**Adjusting strain along [1-100] under uniaxial stress to reach a target uniaxial stress in CdTe (wurtzite)**

For CdTe (wurtzite), the strain along [1-100] under uniaxial stress is sought at which the uniaxial stress equals 0.23 GPa to within 0.04 GPa. The calculations employ bond-order and were run in LAMMPS 22 Jul 2025. Calculations can be carried out only at the following settings: -1, -0.5, +0.5 and +1 %.

The initial run was made at -0.5 % and produced -0.20 GPa.

Because more stretching needs more tensile stress, a value that is too low indicates which side of the range to pursue. The run at +1 % was chosen on that basis and yields 0.43 GPa.

A linear estimate from the last two results places the target at about +0.52 %. The run was made at +0.5 %, the closest setting available, and yielded 0.22 GPa.

The tolerance is met, and the search is accordingly closed.